**Which of the aluminium vacancies has the defect formation energy we want**

We have 13 aluminium vacancies and want the one whose defect formation energy is 2.948 eV, within 0.500 eV. Each candidate gets its own LDA calculation in the unnamed plane-wave code, one after another. Here is the outward shift of the neighbours for each candidate, taken from earlier calculations:

```
candidate,crystal structure,defect,mean outward shift of neighbours (Å)
AlInO3,R3c,"Al vacancy, cell of 39 atoms",0.2
AlGaCu2Se4,I-4,"Al vacancy, cell of 39 atoms",-0.2
Sc3AlN4,Cmmm,"Al vacancy, cell of 31 atoms",0.2
Al4C3,R-3m,"Al vacancy (site 2 of 2), cell of 27 atoms",0.2
AlGa2InO6,R3,"Al vacancy, cell of 39 atoms",0.2
TiTaAl2,C2/m,"Al vacancy (next to 4 Al, 5 Ta and 3 Ti), cell of 35 atoms",0.0
Al3GaIn2As6,C2/m,"Al vacancy (site 2 of 2), cell of 35 atoms",-0.1
Al3GaO6,R3,"Al vacancy (site 3 of 3), cell of 39 atoms",0.2
AlGaO3,R3c,"Al vacancy, cell of 39 atoms",0.2
Al2Ga4PN5,P3m1,"Al vacancy (next to 1 N), cell of 35 atoms",0.1
MgAl2O4,spinel,"Al vacancy, cell of 27 atoms",0.2
YAl3O6,R3,"Al vacancy (site 1 of 3), cell of 39 atoms",0.2
Al2AsP,R3m,"Al vacancy (next to 3 As and 1 P), cell of 51 atoms",-0.3
```

Among earlier results for aluminium vacancies, those with a larger outward shift of the neighbours mostly have a higher defect formation energy, so that is what guides the choice here.

Beginning with the Al vacancy in YAl3O6, we get a defect formation energy of 12.325 eV. We're above the target, so we pick the Al vacancy in Al3GaIn2As6, whose outward shift of the neighbours of −0.1 Å is smaller. That gives 1.401 eV. Since that is too low, the Al vacancy in TiTaAl2, with a larger outward shift of the neighbours of 0.0 Å, is next. Result: 2.950 eV. So the search stops here, since this crystal is the one we were after, found after three runs.